Which crystal, of 11 films with (11-20) faces, reaches a density of states near the Fermi level of 0.189 states/eV per atom, within 0.030 states/eV per atom? Candidates are calculated singly with PBE in Quantum ESPRESSO. From earlier calculations, the mean nearest-neighbour distance is known for every candidate:

```
candidate,crystal structure,film,mean nearest-neighbour distance (Å)
Ti2BrN(11-20),P-6m2,4.6 Å,2.179
MnCu(11-20),R-3m,6.4 Å,2.555
Ag2F(11-20),CdI2 type,6.1 Å,2.452
Al3CuIr(11-20),P3m1,4.2 Å,2.493
HfMoN2(11-20),P-6m2,5.5 Å,2.106
MnFeTe2(11-20),P-3m1,8.3 Å,2.661
TiVC2(11-20),R-3m,6.0 Å,1.980
Li2Y3Ga4(11-20),–,"13 Å, Li at the surface",2.697
Li2F(11-20),CdI2 type,7.2 Å,1.900
MoP(11-20),WC type,4.9 Å,2.409
FePd(11-20),R-3m,6.8 Å,2.581
```

Among films with (11-20) faces, a larger mean nearest-neighbour distance has mostly gone with a higher density of states near the Fermi level in earlier results. The choice follows this trend. First: HfMoN2(11-20). Result: 0.255 states/eV per atom. Above the target. TiVC2(11-20) has a smaller mean nearest-neighbour distance, 1.980 Å, and gives 0.487 states/eV per atom. Contrary to the guide, TiVC2(11-20) moves the result away from the target. Other factors besides the mean nearest-neighbour distance matter here. The search continues. Since the value is too high, Li2F(11-20) is tried next for its smaller mean nearest-neighbour distance of 1.900 Å. It gives 0.199 states/eV per atom. The result lies within the tolerance, so this is the crystal being sought.